Using r2SCAN in the unnamed code, we calculate the density of states near the Fermi level of 13 films that contain tungsten one at a time until we find one that reaches 1.08 states/eV per atom within 0.03 states/eV per atom.

Earlier calculations provide the mean nearest-neighbour distance for each of the candidates, and we collect these values in the table that follows.

| candidate | crystal structure | film | mean nearest-neighbour distance (Å) |
|---|---|---|---|
| TiWO4(100) | Pmma | 3.9 Å | 1.85 |
| WMo(010) | Cmmm | 18.0 Å | 2.70 |
| W2MoSi4Ge2(100) | Fmm2 | 4.6 Å | 2.55 |
| Ta4WMo5(110) | P4/mmm | 4.5 Å | 2.63 |
| NbWO2(110) | – | 8 Å, W at the surface | 2.08 |
| Zr2WSi2(100) | P4/mbm | 6.7 Å | 2.59 |
| NbW2CN2(100) | C2 | 6.1 Å | 2.08 |
| WSiGe(100) | I4mm | 9.8 Å | 2.59 |
| W2MoSi5Ge(010) | Cm | 6.8 Å | 2.54 |
| Ta5Nb2W7(100) | – | 11 Å, Nb at the surface | 2.70 |
| RuWO4(100) | Cmmm | 10.2 Å | 1.91 |
| TiWPC(11-20) | R3m | 7.8 Å | 2.15 |
| WMoN2(110) | Pmm2 | 7.0 Å | 2.08 |

Within films that contain tungsten, earlier results show that a higher density of states near the Fermi level is mostly found together with a larger mean nearest-neighbour distance, and we let this guide the choice.

Our first choice is WMoN2(110), for which we obtain 0.55 states/eV per atom. Since the value is too low, the search turns to a larger mean nearest-neighbour distance, choosing Ta5Nb2W7(100) (2.70 Å). It gives 1.07 states/eV per atom. This crystal thus meets the target of 1.08 states/eV per atom within the tolerance, and the search is complete after two runs.